I wanted one of 15 crystals that contain aluminium with a density of 18.06 g/cm³, within 0.20 g/cm³. The candidates were calculated one by one with MACE-MPA-0 in MACE.

Known mean atomic mass for all candidates:

| candidate | structure | mean atomic mass (u) |
|---|---|---|
| Al3FeCo2Ni2 | I4mm | 47 |
| TiAlNi | P3m1 | 45 |
| Al7CoW4 | Imm2 | 82 |
| AlBSb2 | P-4m2 | 70 |
| Al4Sb2AsP | R3m | 57 |
| Al5GaAs3N3 | P3m1 | 39 |
| AlAgPt2W12 | P2/m | 171 |
| Al4BiSbP2 | Pmm2 | 63 |
| Al2InP3 | Cmc2_1 | 44 |
| Al4InSb4P | I-4 | 74 |
| MgAl7 | P-6m2 | 27 |
| AlGaInAs3 | P6_3mc | 73 |
| MnCrAlSb | P2_1 | 64 |
| Al4CoPtRu2 | Cmmm | 71 |
| Sc3AlN | Pm-3m | 35 |

Among crystals that contain aluminium, the earlier data show mean atomic mass and density mostly rising together: a higher mean atomic mass usually means a higher density. The choice of candidates follows that. Starting with Al4Sb2AsP, the calculated density is 3.72 g/cm³. That's below the target. Next is AlAgPt2W12, whose mean atomic mass is higher at 171 u, and it gives 18.05 g/cm³. This crystal fits 18.06 g/cm³, which means the search is over after two runs.